Which of 9 crystals of space group I-42m has a band gap of 2.44 eV, to within 0.10 eV? The band gap is calculated with PBE in CP2K, one candidate at a time. Earlier calculations give the volume per atom of each candidate, as listed below.

```
candidate   volume per atom (Å³)
HfCu2HgS4                  21.71
ScAl2BiO6                  10.39
Ga4Bi2SbP                  29.15
Li3PTe4                    29.63
SrHf2PbO6                  14.00
Ba6SiGeO10                 17.95
Zr3HfS8                    21.01
KScTi2O6                   11.26
CdCu2SnTe4                 31.66
```

Earlier results suggest a rule for crystals of space group I-42m. Those with a larger volume per atom mostly show a smaller band gap, and the next candidate is picked accordingly.

For KScTi2O6, the first candidate, the band gap is 1.91 eV.

The result falls short. Choosing a smaller volume per atom leads to ScAl2BiO6 (10.39 Å³), which gives 2.39 eV.

The crystal matches the target of 2.44 eV, so no further crystals need checking.